# A search among crystals of three elements for a prescribed minimum direct gap

This study searches 10 crystals of three elements for a minimum direct gap of 1.13 eV within 0.20 eV. Each candidate is evaluated in turn with r2SCAN+D3(BJ)-ATM as implemented in the unnamed code. The volume per atom of each candidate, known from earlier calculations, is listed below.

```
candidate  structure  volume per atom (Å³)
H3CF          P2_1/c                 8.943
SnSiO4       P-42_1m                 9.765
NaYO2           R-3m                13.633
Sc4AlN5         C2/m                10.720
Li4AsH        I4_1/a                14.712
RbTaO3           R3m                13.170
LiNbS3           R3c                19.147
Cu2GeS3           Cc                18.048
GaCuSe2        I-42d                21.549
In3AsP2         Imm2                26.338
```

Earlier results for crystals of three elements indicate that those with a larger volume per atom mostly have a smaller minimum direct gap, and this trend guides the choice of candidates. The search starts with SnSiO4, yielding 2.96 eV. Since the result lies above the target, the next candidate should have a larger volume per atom. The choice is NaYO2 (13.633 Å³), giving 5.25 eV. The calculation for NaYO2 runs against the rule of thumb, moving away from the target, so the volume per atom cannot be the only guide. We continue with the remaining candidates. With the value too high, a larger volume per atom is sought, and In3AsP2 (26.338 Å³) is selected. It returns 0.74 eV. Since the result lies below the target, the next candidate should have a smaller volume per atom. The choice is GaCuSe2 (21.549 Å³), giving 0.62 eV. GaCuSe2 does not follow the expected trend, as its result lies further from the target. Evidently the volume per atom is not decisive on its own, and further candidates are calculated. With the value too low, a smaller volume per atom is sought, and LiNbS3 (19.147 Å³) is selected. It returns 1.22 eV. The target is reproduced within the tolerance, and this crystal is accordingly selected.